### Thickness of a film with (010) faces as a control on the density of states near the Fermi level of WP2 (C2/m)

We sought the thickness of a film with (010) faces at which the density of states near the Fermi level of WP2 (C2/m) reached 0.51 states/eV per atom to within 0.01 states/eV per atom, using r2SCAN calculations in VASP 6.6.1. Runs were possible only at 4.7, 6.3, 7.9 and 9.4 Å.

We started at 9.4 Å, which gave 0.40 states/eV per atom. With the first run at one end of the range and its value too low, the remaining settings all lay on one side. We ran 7.9 Å next and obtained 0.46 states/eV per atom. The last step went the right way but not far enough, so the next run was at 4.7 Å. It gave 0.55 states/eV per atom. With the target between the values at 4.7 Å and 7.9 Å, the next choice was 6.3 Å. This gave 0.51 states/eV per atom. That result lay close enough to the target of 0.51 states/eV per atom, so no further runs were made.